This search looks among 8 films that contain iron for one with a surface energy of 2.8 J/m², within 0.1 J/m². Candidates are calculated one by one with LDA in the unnamed code.

The table below shows the mean nearest-neighbour distance for each candidate. The values come from earlier calculations.

| candidate | crystal structure | film | mean nearest-neighbour distance (Å) |
|---|---|---|---|
| Fe3CoB2(110) | Fmm2 | 7.0 Å | 2.013 |
| Fe3CoNiPt(11-20) | P3m1 | 6.0 Å | 2.352 |
| FeCoNi(010) | Imm2 | 3.5 Å | 2.351 |
| NaFeO2(11-20) | R-3m | 5.7 Å | 1.947 |
| TiFe2(10-10) | P6_3/mmc | 4.0 Å | 2.370 |
| FeCo2Pt(010) | C2/m | 5.2 Å | 2.374 |
| FeSi(110) | CsCl type | 17.4 Å | 2.309 |
| Li2FeNiO4(100) | I-4m2 | 5.9 Å | 1.881 |

Among films that contain iron, a larger mean nearest-neighbour distance mostly goes with a higher surface energy. This follows from earlier results and guides the search.

For Fe3CoNiPt(11-20), the first candidate, the calculated surface energy is 2.6 J/m².

Too low. A crystal with a larger mean nearest-neighbour distance is next. FeCo2Pt(010) has 2.374 Å and gives 2.8 J/m².

The value fits the target within the tolerance. The search ends after two runs.